We searched among 12 crystals of space group P3m1 for one with a maximum zone-centre phonon frequency without LO shift of 336.7 cm⁻¹, within 20.0 cm⁻¹, calculating the maximum zone-centre phonon frequency without LO shift with PBEsol in SIESTA for one candidate at a time.

The following table gives, for each candidate, the volume per atom known from earlier calculations.

| candidate | volume per atom (Å³) |
|---|---|
| GaInAs2 | 25.966 |
| Al3AsP2 | 21.542 |
| CaZn2SbAs | 22.703 |
| ZnGeAsN | 16.825 |
| GaInSb2 | 32.097 |
| GaInN2 | 13.656 |
| HfSiC2 | 13.036 |
| GaInP2 | 23.135 |
| AlGaSbAs | 26.119 |
| MgCdHgTe3 | 34.367 |
| Cd3HgSe4 | 28.657 |
| Hg4Se3S | 28.413 |

Since earlier results for crystals of space group P3m1 show that a lower maximum zone-centre phonon frequency without LO shift is mostly found where the volume per atom is larger, the search was directed accordingly.

For the first candidate, HfSiC2, we obtain a maximum zone-centre phonon frequency without LO shift of 782.8 cm⁻¹.

The value exceeds the target, and we therefore selected Cd3HgSe4, whose volume per atom of 28.657 Å³ is larger. Its calculation gives 204.5 cm⁻¹.

A straight line through the last two results puts the target at a volume per atom of about 25.086 Å³. Of those left, GaInAs2 comes nearest (25.966 Å³), and it gives 248.1 cm⁻¹.

A straight line through the last two results puts the target at a volume per atom of about 20.498 Å³. Of the candidates left, Al3AsP2 comes nearest, with 21.542 Å³. It gives 438.7 cm⁻¹.

Going by a linear estimate through the last two results, the target lies at a volume per atom near 23.910 Å³. Among the remaining crystals, GaInP2 is closest with 23.135 Å³, and it gives 352.5 cm⁻¹.

Its value matches the target of 336.7 cm⁻¹ within the tolerance, so this is the crystal that was sought.